At which biaxial strain in the (001) plane does W3Mo2 (C2/m) attain a volume per atom of 16.318 Å³, within 0.030 Å³? The question was addressed by a series of PET-OMat-S calculations in UPET. Only the settings -1.6, -0.8, 0, +0.8 and +1.6 % can be used for the runs.

The first setting tested was 0 %, giving 16.017 Å³. It is known that stretching a crystal usually gives it more volume. Because the current value is too low, +1.6 % was chosen next, and it yielded 16.333 Å³. With 16.333 Å³ at +1.6 %, the target is met, and the search ends after two runs.